# Finding a target elastic constant C33 in crystals of space group P-3m1

This search covers 11 crystals of space group P-3m1. The target is an elastic constant C33 of 104.44 GPa, within 10.00 GPa, and each candidate gets its own MACE-MPA-0 run in MACE.

The table lists the volume per atom of each candidate from earlier calculations.

| candidate | volume per atom (Å³) |
|---|---|
| ScNiAu2O4 | 13.200 |
| Pt3SnTe8 | 27.032 |
| ZnPb2S3 | 23.299 |
| YAl2BiO6 | 12.599 |
| ZrHfTaN3 | 11.569 |
| HfNb2O6 | 10.759 |
| Bi2SbTe2S | 30.111 |
| YScAl2O6 | 11.310 |
| TaNbC | 13.906 |
| LaScAl2O6 | 12.005 |
| NiSn2 | 21.075 |

We use a trend from earlier results for crystals of space group P-3m1: where the volume per atom is larger, the elastic constant C33 is mostly lower.

1. We start with HfNb2O6, which gives 325.44 GPa.
2. Above target. NiSn2 has a larger volume per atom, 21.075 Å³, and gives 111.35 GPa.

That is the crystal we were after. The search ends.